We search for the strain along [110] under uniaxial stress that brings the density of ZnSe (zinc blende) to 5.043 g/cm³ within 0.005 g/cm³, using PBE in CP2K 2026.2. We can run calculations only at -2.4, -1.2, 0, +1.2 and +2.4 %.

The first run, at 0 %, gives 5.057 g/cm³. The current result is too high, and stretching a crystal usually lowers its density. The search therefore tries +2.4 % next and obtains 5.005 g/cm³. A linear estimate from the last two results points to roughly +0.6 %, so the next run goes to +1.2 %, the closest available setting, and returns 5.030 g/cm³. The available settings do not include one that hits the target. Settings 0 % and +1.2 % are adjacent and their results enclose 5.043 g/cm³, but both miss the tolerance. Setting +1.2 % gives the closer value, 5.030 g/cm³. A straight line through the two results crosses the target at about +0.6 %.